The aim here is a density of 4.23 g/cm³ for NaNbO3 (R3m), to within 0.01 g/cm³, by adjusting the biaxial strain in the (0001) plane. Each trial is a calculation with SevenNet-0 in SevenNet 0.13.0. The calculations can only be carried out at a fixed set of settings, namely -1.5, -0.75, 0, +0.75 and +1.5 %.

The search opens at 0 %, with a result of 4.16 g/cm³.

With the current result too low, physics offers a clear hint: stretching a crystal usually lowers its density. Following that hint, the search moves to -0.75 %, which gives 4.20 g/cm³.

The last two points, joined by a straight line, suggest about -1.31 %. So the next run is at -1.5 %, the nearest setting, with a result of 4.23 g/cm³.

The target of 4.23 g/cm³ has now been reached closely enough, and the search finishes after three runs.